Finding the share of Cd replaced by Mg that gives Cd6Te3Se2S (Cm) the density we want

This example shows how to search for the share of Cd replaced by Mg that brings the density of Cd6Te3Se2S (Cm) to 5.6 g/cm³, within 0.1 g/cm³. Each run is a PET-OMAD-S calculation in UPET. Each calculation has to use one of the settings listed here: 0, 16.7, 66.7, 83.3 and 100 %.

We begin at 16.7 %, which gives 5.3 g/cm³. That is too low, and a single run cannot tell us which way to go, so we make a second run at 66.7 %. It gives 4.2 g/cm³. Fitting a straight line to the last two runs puts the target at about 3 %. Running at the nearest available setting, 0 %, we obtain 5.7 g/cm³. This lies within the tolerance, so the search is finished after three runs.